**Searching crystals of space group Cm for a chosen formation energy**

This search goes through 13 crystals of space group Cm to find one with a formation energy of -1.59 eV/atom, within 0.06 eV/atom. Candidates are calculated one by one with PBEsol, using VASP 6.6.1.

From earlier calculations, the volume per atom of every candidate is already known:

| candidate | volume per atom (Å³) |
|---|---|
| InAg3 | 18.09 |
| Zr2HfMoC2N2 | 12.08 |
| AlGaIn2P4 | 22.75 |
| Ga3In3As2P4 | 23.57 |
| MgZn6SnO8 | 12.54 |
| Al5CoNi | 13.62 |
| Si5GeSnPb | 23.98 |
| YAl3P4 | 22.73 |
| Nb2W2As3P5 | 15.85 |
| Sc2Al2GaInN6 | 12.61 |
| YScAlN3 | 11.49 |
| Al4Co3 | 12.68 |
| Ta3AlCo6Ir2 | 12.95 |

Earlier results for crystals of space group Cm show that those with a larger volume per atom mostly have a higher formation energy. This rule guides the choice of the next candidate.

First, InAg3 is calculated. The result is a formation energy of 0.00 eV/atom. This is too high, so the next candidate should have a smaller volume per atom. We take YScAlN3, whose volume per atom is 11.49 Å³. It gives -1.61 eV/atom. No further crystals need to be checked, because this result is within the tolerance. This crystal is the one that was looked for.